Sequential LDA calculations in SIESTA 5.4.2 are used to identify, among 10 films with (010) faces, a crystal with an ionisation energy of 5.5 eV within 0.1 eV. The calculations used structures relaxed at the PBE level.

From earlier calculations, the candidates have the following band gaps:

```
candidate	crystal structure	film	band gap (eV)
Si5Ge(010)	Imm2	11.7 Å, H-capped	0.904
Al2GaInN4(010)	Cm	6.5 Å	1.607
GaIn5As6(010)	Cm	19.5 Å	0.210
MgSiN2(010)	Pna2_1	13.0 Å	3.019
ZrO2(010)	Pca2_1	15.3 Å	3.163
Al6SbAs4P(010)	Cm	18.4 Å	0.800
Bi2Sb2Te5Se(010)	Cm	6.4 Å	0.409
Si2N2O(010)	Cmc2_1	11.1 Å	2.939
Y2O3(010)	Pbcn	8.7 Å	2.658
Cs3ClO(010)	Pnma	6.7 Å	1.350
```

Previous results for films with (010) faces establish a tendency for the ionisation energy to be higher where the band gap is larger. The search makes use of this.

1. Initial candidate: Cs3ClO(010), with 1.7 eV.
2. The last value lies below the target. Moving to a larger band gap, MgSiN2(010) (3.019 eV) is calculated, and 5.6 eV is obtained.

The crystal therefore matches the target of 5.5 eV within tolerance, after two runs.